The target was a Young's modulus of 104 GPa, within 3 GPa. The candidates were 9 crystals that contain oxygen. I calculated one at a time, with MACE-MPA-0 in MACE 0.3.16. Below is what earlier calculations give for the volume per atom of each candidate.

| candidate | volume per atom (Å³) |
|---|---|
| Y2GeSnO7 (Cm) | 15.4 |
| Y2TiSiO7 (Cm) | 14.3 |
| LaYNb2O8 (P2) | 13.4 |
| CeAsO4 (I4_1/a) | 13.3 |
| ScAlCu2O4 (P-3m1) | 11.8 |
| ZrCoO3 (R-3) | 12.1 |
| ScAu2BiO4 (P-3m1) | 16.2 |
| CaCoSO (Cmcm) | 16.3 |
| Na2TaNbO6 (P4/mmm) | 12.8 |

Earlier results help here. For crystals that contain oxygen, those with a larger volume per atom mostly show a lower Young's modulus. So the volume per atom guides the search.

CeAsO4 came first, with a result of 117 GPa.

That is too high, so I picked a crystal with a larger volume per atom: Y2TiSiO7, at 14.3 Å³. It gave 105 GPa.

That matches 104 GPa within the tolerance. This is the one. It took two runs.